At what share of P replaced by As does the volume per atom of TaNbP2 (Cm) reach 15.473 Å³, within 0.080 Å³? We answer this with PBEsol calculations in VASP. Only a fixed set of settings can be run: 0, 16.7, 50, 83.3 and 100 %.

Our first setting is 50 %. It gives 16.298 Å³.

We are above the target, but one run gives no direction. The second run, at 100 %, gives 17.119 Å³.

The value moved away from the target. We turn around and try 16.7 %. It gives 15.760 Å³.

That step went the right way, but not far enough. The next run is at 0 %, further on. It gives 15.502 Å³.

That is within the tolerance, so the search stops here.